On the electron affinity of films that contain sulfur and the search for a target value

We search 13 films that contain sulfur for an electron affinity of 4.03 eV, allowing a tolerance of 0.20 eV. Each candidate is treated individually with GPAW 26.7.0 at the r2SCAN level. The band gap of each candidate, known from earlier calculations, is listed below.

| candidate | crystal structure | film | band gap (eV) |
|---|---|---|---|
| Zr2HfS6(11-20) | P-3m1 | 9.4 Å | 0.5 |
| MgCd2S3(100) | Pmn2_1 | 6.1 Å | 2.6 |
| Cd3SeS2(010) | Imm2 | 6.3 Å | 1.9 |
| Cd2SeS(100) | Pmn2_1 | 6.4 Å | 2.0 |
| HfTiS4(010) | Pc | 12.4 Å | 1.2 |
| Ag2S(010) | Cmcm | 10.4 Å | 1.7 |
| TlBS3(010) | P2_1/c | 11.8 Å | 2.2 |
| CuSiAsS(11-20) | R3m | 7.5 Å | 0.7 |
| CsLiS(11-20) | P6_3/mmc | 4.3 Å | 2.6 |
| MgS(001) | rock salt | 7.8 Å | 3.5 |
| Cu2SnS3(010) | Cc | 5.8 Å | 0.2 |
| MgCdS2(11-20) | R3m | 8.1 Å | 2.9 |
| K2S(111) | antifluorite | 8.6 Å | 2.5 |

Among films that contain sulfur, previous calculations indicate that a larger band gap generally accompanies a smaller electron affinity, and the selection is made accordingly.

1. The first candidate is Cu2SnS3(010), with a calculated electron affinity of 4.87 eV.
2. With the result too high, CuSiAsS(11-20) is selected for its larger band gap (0.7 eV). Its calculated value is 4.69 eV.
3. A linear estimate from the two most recent results suggests a band gap of approximately 2.5 eV. The nearest remaining candidate is K2S(111), with 2.5 eV, which yields 0.80 eV.
4. From a straight line through the last two results, a band gap of about 1.0 eV is expected to meet the target. The remaining candidate nearest to this is HfTiS4(010), at 1.2 eV, giving 5.24 eV.
5. The linear estimate based on the preceding two results gives a band gap of roughly 1.6 eV. We therefore calculate Ag2S(010) (1.7 eV), the closest remaining candidate, and obtain 4.37 eV.
6. A straight line through the last two results places the target at a band gap of about 1.9 eV. Among the remaining candidates, Cd3SeS2(010) (1.9 eV) comes closest and gives 3.99 eV.

This identifies the crystal sought, and no further candidates need to be examined.